The question addressed here is which of 12 crystals that contain zirconium has a formation energy of −3.0472 eV/atom, within 0.1000 eV/atom. The formation energy is calculated with r2SCAN in VASP 6.6.1 for one candidate at a time. The table below gives the mean nearest-neighbour distance of the candidates, taken from earlier calculations.

\begin{tabular}{lrr}
\hline
candidate & structure & mean nearest-neighbour distance (Å) \\
\hline
ZrTiN2 & P4/mmm & 2.21 \\
Zr2HfVO8 & Amm2 & 1.99 \\
ZrWSi2 & Pmc2\_1 & 2.49 \\
ZrHf3O8 & Pmmm & 2.18 \\
Zr3N2O3 & Cmc2\_1 & 2.08 \\
Zr3N4 & R-3m & 2.15 \\
SrZrSe3 & P6\_3/mmc & 2.85 \\
ZrPt6Si6 & P6/mmm & 2.50 \\
ZrH & P4\_2/mmc & 2.04 \\
ZrWMoN3 & Cmc2\_1 & 2.18 \\
ZrHfSiO6 & P3m1 & 1.98 \\
ZrTa2C3 & C2/m & 2.25 \\
\hline
\end{tabular}

Previous results for crystals that contain zirconium suggest a common trend: where the mean nearest-neighbour distance is larger, the formation energy is mostly higher as well, and the search draws on this.

The first crystal calculated is ZrTa2C3, which gives −0.8766 eV/atom.

Because the value exceeds the target, ZrHfSiO6 is tried next, since its mean nearest-neighbour distance of 1.98 Å is smaller. It returns −3.0657 eV/atom.

The search therefore ends with this crystal, which matches the target of −3.0472 eV/atom after two runs.